The aim here is to find the biaxial strain in the (10-10) plane at which the density of BiFeO3 (R3c) reaches 7.83 g/cm³ within 0.02 g/cm³, using PET-OMat-S calculations in UPET. Runs are available at -2, -1, 0, +1 and +2 % and at no other settings, which means the setting in question can only be one of these.

Starting at 0 %, the calculation gives 8.03 g/cm³.
It is known that stretching a crystal usually lowers its density. With the current value too high, this pointed the search toward +1 %, and the run there gave 7.94 g/cm³.
Drawing a straight line through the two most recent points puts the target at roughly +2.2 %, and the run at +2 %, the nearest available setting, yields 7.84 g/cm³.
This lies within the tolerance, so the search ends here after three runs.